### A screen of crystals that contain barium by formation energy

The aim is to find, among 14 crystals that contain barium, a crystal with a formation energy of -2.4494 eV/atom within 0.0800 eV/atom. Candidates are calculated one after another with MACE-MPA-0 in MACE 0.3.16.

The table lists the volume per atom of each candidate, taken from earlier calculations.

```
candidate              volume per atom (Å³)
BaNbSbO6 (P312)                        16.5
Ba3ZnP2Te (P4/mmm)                     37.0
BaRh2As2 (I4/mmm)                      22.3
Ba2CdO3 (Pnma)                         19.0
Ba4Bi3 (I-43d)                         46.0
BaCa2As2 (Cmc2_1)                      31.4
Ba2Zr3NbPb2O12 (I4mm)                  15.0
BaNaCuO2 (C2/c)                        17.9
Ba2TaInO6 (Fm-3m)                      14.8
Ba2Hf2Te3Se3 (P-6m2)                   32.4
Ba2ZrRuO6 (P4/mmm)                     14.5
Ba2Zr2Te3Se3 (P-6m2)                   32.3
BaSi3GeO9 (P-6c2)                      13.4
Ba2ZrSnSe6 (P4/mmm)                    30.4
```

Within crystals that contain barium, those with a larger volume per atom have mostly shown a higher formation energy in earlier results, and this guides the search.

The search begins with BaNaCuO2. Its formation energy is -1.6300 eV/atom. This is too high, so a crystal with a smaller volume per atom is tried next: BaSi3GeO9, whose volume per atom is 13.4 Å³. It gives -2.8053 eV/atom. A linear estimate based on the last two results points to a volume per atom of about 14.8 Å³, and Ba2TaInO6, the nearest remaining candidate at 14.8 Å³, yields -2.8207 eV/atom. For Ba2TaInO6, the result moved away from the target. This shows that the volume per atom is not the whole story. The search goes on from here. To bring the value up, the search moves to a larger volume per atom. With 16.5 Å³, BaNbSbO6 is chosen, and it gives -2.4794 eV/atom. This is the crystal that was sought, and no further candidates need to be checked.